Screening crystals that contain cadmium for a specified Grüneisen parameter

Among 13 crystals that contain cadmium, one with a Grüneisen parameter of 1.677, within 0.060, was to be found. Candidates were calculated one at a time with PET-OMAD-S in UPET.

Earlier calculations have already provided the shear modulus of every candidate. These values are listed here:

\begin{tabular}{lrr}
\hline
candidate & structure & shear modulus (GPa) \\
\hline
Ca3CdF8 & Pm-3m & 37.9 \\
BeCd2Se3 & I-4m2 & 20.9 \\
Cd3Te2S & I-4m2 & 13.9 \\
CdSnSe2 & R-3m & 22.8 \\
KCdBi & P4/nmm & 11.5 \\
Cd4TeSe3 & Cm & 14.2 \\
BaCd2P2 & P-3m1 & 32.1 \\
CdCl2 & Pnnm & 14.1 \\
Ca2Mg3CdSb4 & Cm & 25.3 \\
ScCd & CsCl type & 29.8 \\
Zn2CdO3 & I-4m2 & 28.7 \\
CaCdO2 & P4/mmm & 63.5 \\
Cd2TeSe & I-42d & 13.4 \\
\hline
\end{tabular}

Earlier results for crystals that contain cadmium show that those with a higher shear modulus mostly have a larger Grüneisen parameter, and this was used to guide the choice of candidates. The search was started with Zn2CdO3, which gave 0.477. Too low, so the search moved to a higher shear modulus, choosing CaCdO2 at 63.5 GPa. It gave 1.639. The tolerance is met, so this is the crystal that was being looked for.